# Volume per atom of Ba2Mn2BiSb3 (Immm) as a function of biaxial strain in the (001) plane

Target: a volume per atom of 30.37 Å³ for Ba2Mn2BiSb3 (Immm), within 0.10 Å³. Setting varied: biaxial strain in the (001) plane. Method: PET-OMat-S in UPET 0.3.1. Only the settings -3, -1.5, 0, +1.5 and +3 % can be used here, so any value in between has to be judged from these runs.

The first run, at +3 %, gives 32.50 Å³. At this point the result is too high. It is known that stretching a crystal usually gives it more volume. Following that, the next run uses 0 %, and the value there is 31.39 Å³. A straight line through the last two runs reaches the target at about −2.8 %. The nearest available setting is −3 %, which gives 30.40 Å³. This falls inside the tolerance, so no further runs are needed. In total the search took three runs.

Below is the complete list of runs, kept in the order in which they were done.

```
strain (%),volume per atom (Å³)
3,32.50
0,31.39
-3,30.40
```